**Control of the density of ZnTe (zinc blende) by the biaxial strain in the (111) plane**

To find where the density of ZnTe (zinc blende) equals 5.54 g/cm³ within 0.01 g/cm³, we vary the biaxial strain in the (111) plane and calculate each setting with PET-OMat-S+D3(BJ) in UPET. We compute this quantity only at -1, 0, +1 and +2 %.

A first calculation at -1 % gives 5.76 g/cm³. The value so far is too high. Since stretching a crystal usually lowers its density, the next run uses +1 %, which gives 5.61 g/cm³. From a linear estimate, the target lies at about +1.9 %. The nearest setting we can use is +2 %, and it yields 5.54 g/cm³. With this value inside the tolerance around the target of 5.54 g/cm³, the search concludes.